# Searching crystals of space group P4/mmm for one with the wanted minimum direct gap

To find which of 11 crystals of space group P4/mmm has a minimum direct gap within 0.100 eV of 3.540 eV, I calculated the candidates in turn with TASK, using GPAW. Before these calculations I had relaxed the crystal structures with r2SCAN. The mean atomic mass is already known for every candidate, and I list it below.

```
candidate   mean atomic mass (u)
LaAl2BiO6                   49.8
TiSnPb2O6                   67.7
LaLuAl2O6                   46.4
Ba3ZrTi2O9                  49.5
Ba2TiSnO6                   53.7
Mg5ZnO6                     23.6
BaTi2PbO6                   53.6
LaYAl2O6                    37.8
Sr2SeS                      71.6
Ba2SeS                      96.4
Mg5CdO6                     27.5
```

The choice was guided by earlier results on crystals of space group P4/mmm: those with a higher mean atomic mass mostly have a smaller minimum direct gap. The first candidate was LaLuAl2O6. Its minimum direct gap is 5.079 eV. Too high. Next I took Sr2SeS, whose mean atomic mass is higher (71.6 u), and got 3.901 eV. That was too high. I tried Ba2SeS next, with a mean atomic mass of 96.4 u, which is higher, and found 3.533 eV. So this one fits, and I did not need to look further.